At what biaxial strain in the (001) plane is the band gap of Ti3SnO8 (C2/m) equal to 2.130 eV, within 0.006 eV? r2SCAN calculations in VASP 6.6.1 give the answer. Atomic positions and cells were first relaxed with LDA. Calculations can be done at -1.2, 0, +1.2 and +2.4 % and at no other setting.

The search starts at −1.2 %, with a result of 2.243 eV. Starting at the extreme setting left a value that is too high. Every remaining setting lies on one side. The next run uses 0 % and gives 2.179 eV.

A straight line through the last two runs reaches the target at about +0.9 %. The nearest available setting is +1.2 %, which gives 2.149 eV. A straight line through the two latest runs points to about +2.0 %. The run at +2.4 %, closest to it, gives 2.128 eV. This meets the target of 2.130 eV within the tolerance, and the search ends after four runs.